## Screening crystals that contain chromium for a chosen density

Our task is to find, among 10 crystals that contain chromium, a crystal with a density of 8.0 g/cm³, within 0.3 g/cm³. Each candidate is calculated in turn with PBE, using the unnamed code.

The table below lists the mean atomic mass of every candidate, which is known in advance.

```
candidate          mean atomic mass (u)
NbCr2WN2 (P4/nmm)                    68
TiVCr4C4 (C2/m)                      35
ZrHfCrN3 (P3m1)                      61
NbCrW2P2 (P4mm)                      96
Cr6FeNi (Pm-3)                       53
TiTa2CrW2 (C2/m)                    138
CrSb2 (I4/mcm)                       99
MnCrCd2Pt2 (R3m)                    120
Ta2CrWN2 (P4mm)                     104
Cr3InN4 (Pm-3m)                      41
```

Within crystals that contain chromium, earlier results show that a higher density is mostly found together with a higher mean atomic mass, and we let this guide the choice.

1. For the first candidate, NbCrW2P2, the density comes to 10.9 g/cm³.
2. As the last result is too high, we pick ZrHfCrN3, whose mean atomic mass of 61 u is lower, and find 9.3 g/cm³.
3. This is too high, so a crystal with a lower mean atomic mass is chosen next: Cr3InN4, with a mean atomic mass of 41 u. It gives 6.6 g/cm³.
4. A straight line through the last two results puts the target at a mean atomic mass of about 51 u. Of the crystals left, Cr6FeNi comes nearest, with 53 u, and it gives 7.8 g/cm³.

Since this is within the tolerance of the target, this crystal is the one we were looking for.